This search goes through 13 crystals of space group C2 until one reaches a band gap of 1.422 eV within 0.200 eV. Calculations use PW91 in VASP 6.6.1, one candidate at a time. The crystal structures were relaxed beforehand with PBE.

Known values of the mean atomic mass for the candidates:

| candidate | mean atomic mass (u) |
|---|---|
| Si2GeCO8 | 22 |
| CdHg5S6 | 109 |
| ZrTiSi3Ge | 49 |
| Ti2SiGe3 | 57 |
| Si9Ge5 | 44 |
| Si2SnCO8 | 26 |
| Ge6Te3Se2S | 84 |
| CdHg5Te6 | 157 |
| TiSi2CO8 | 20 |
| Ta3Si4Ge2 | 89 |
| Cu4SiCO6 | 33 |
| TiSi2O6 | 22 |
| Si3GeC2 | 30 |

Previous results for crystals of space group C2 show mean atomic mass and band gap moving in opposite directions in most cases, with a higher mean atomic mass usually paired with a smaller band gap. This guides the selection.

Starting with TiSi2CO8, we obtain a band gap of 3.812 eV. Above the target, so the search turns to a higher mean atomic mass. Ge6Te3Se2S, at 84 u, yields 0.256 eV. A straight line through the last two results puts the target at a mean atomic mass of about 63 u. Of the remaining candidates, Ti2SiGe3 comes nearest (57 u) and gives 0.000 eV. For Ti2SiGe3, the result moved the wrong way. The mean atomic mass is evidently not the only factor. Since the value is too low, we choose Si2GeCO8, whose mean atomic mass is lower at 22 u. The result is 4.515 eV. A straight line through the two latest results suggests a mean atomic mass of about 46 u. The next run is for Si9Ge5, at 44 u, and gives 0.591 eV. A linear estimate from the last two results points to a mean atomic mass near 39 u. The closest remaining candidate is Cu4SiCO6, at 33 u, with a result of 1.469 eV. With this result, the sought crystal is found and the search is complete.